To find out which biaxial strain in the (001) plane brought the basal-plane Drude plasma energy of NbSiAs (P4/nmm) to 2.354 eV (within 0.010 eV), I did a series of calculations in the unnamed code with PBEsol. I was limited to runs at -3.6, -2.4, -1.2 and 0 %, so no intermediate settings were tried.

Starting at 0 %, I got 2.133 eV.

The result from the first run, made at an end setting, was too low. Because no setting existed past that end, the search could only continue in one direction, and -1.2 % gave 2.215 eV.

A straight line through the last two runs reached the target at about -3.2 %. The nearest available setting was -3.6 %, which gave 2.353 eV.

That was within the tolerance of the target, so the search stopped there.